Matching a target band gap among crystals that contain zinc

Here we search 10 crystals that contain zinc for a band gap of 0.45 eV, to within 0.09 eV. Each candidate is calculated in turn with PBE+D3, using GPAW 26.7.0.

From previous calculations, the formation energy of every candidate is known. The table lists them.

\begin{tabular}{lrr}
\hline
candidate & structure & formation energy (eV/atom) \\
\hline
MgZnBiI & P3m1 & -0.2075 \\
MgZnSbI & P3m1 & -0.3064 \\
ZnPbTe2 & P3m1 & -0.2754 \\
ZnAg & CsCl type & -0.1430 \\
Zn2HgTe2Se & P3m1 & -0.3614 \\
ZnSiN2 & P3m1 & -0.4965 \\
MgZnAsI & P3m1 & -0.4662 \\
ZnS & zinc blende & -0.8991 \\
MgZnPI & P3m1 & -0.5082 \\
Li2ZnSi2O6 & P2 & -2.3634 \\
\hline
\end{tabular}

Previous results for crystals that contain zinc point to a simple pattern. Where the formation energy is higher, the band gap is mostly smaller, and the search follows that.

The search opens with MgZnSbI, and the result is 0.00 eV. The result is below the target. Moving to a lower formation energy, we try MgZnPI (-0.5082 eV/atom), which gives 0.82 eV. A straight line through the last two results puts the target at a formation energy of about -0.4171 eV/atom. Of the crystals left, MgZnAsI comes nearest, at -0.4662 eV/atom, and gives 0.43 eV. This is the crystal we were looking for, found after three runs.